Here's the question. We have 10 films with (0001) faces that contain germanium. Which one has a surface energy of 1.43 J/m², within 0.02 J/m²? We calculate the surface energy with PET-OMat-S in UPET 0.3.1, one candidate at a time.

Earlier calculations gave the mean nearest-neighbour distance for every candidate. The table lists them.

| candidate | crystal structure | film | mean nearest-neighbour distance (Å) |
|---|---|---|---|
| Fe3Ge(0001) | P6_3/mmc | 8.3 Å | 2.5104 |
| Ge(0001) | hcp | 7.5 Å | 2.8988 |
| Ge3N4(0001) | P6_3/m | 7.7 Å | 1.8102 |
| TiGe(0001) | P6_3/mmc | 10.1 Å | 2.5189 |
| GeO2(0001) | P3_221 | 5.7 Å | 1.7119 |
| VGe2(0001) | P6_222 | 6.6 Å | 2.5964 |
| TaGe2(0001) | P6_222 | 11.2 Å | 2.6603 |
| Mn3Ge(0001) | P6_3/mmc | 4.2 Å | 2.5150 |
| LiFe6Ge4(0001) | R-3m | 12.7 Å | 2.4791 |
| TaSiGe(0001) | P3_212 | 11.1 Å | 2.6143 |

Earlier results on films with (0001) faces that contain germanium tell us something. Mean nearest-neighbour distances and surface energies mostly move in opposite directions there. A larger mean nearest-neighbour distance points to a lower surface energy. That guides the search.

First candidate: Fe3Ge(0001). Result: 1.57 J/m².

The value is too high, so we move to a larger mean nearest-neighbour distance. We take TaGe2(0001) (2.6603 Å) and get 1.48 J/m².

Above target. Next is Ge(0001), whose mean nearest-neighbour distance is larger, at 2.8988 Å. We get 0.43 J/m².

Here is where the search stands after three runs. Going by the results and the rule that guided us, the crystal we want should have a mean nearest-neighbour distance between 2.6603 Å and 2.8988 Å. No candidate left to try sits in that window. The closest result was for TaGe2(0001), with 1.48 J/m².